For Hf4C3N (R-3m), we search for the biaxial strain in the (11-20) plane that gives a mean nearest-neighbour distance of 2.300 Å within 0.003 Å, calculating each setting with PET-OMat-S in UPET. Keep in mind that calculations are available only at -2.4, -1.2, 0, +1.2 and +2.4 %, so the answer has to be one of these settings.

Starting at 0 %, we find 2.287 Å. So far the result is too low. Recall that stretching a crystal usually moves its atoms apart. Following that, we try +1.2 % next and obtain 2.293 Å.

A linear estimate from the last two points puts the target near +2.6 %. We take the closest setting, +2.4 %, and obtain 2.300 Å. The result lies within the tolerance, and we are done.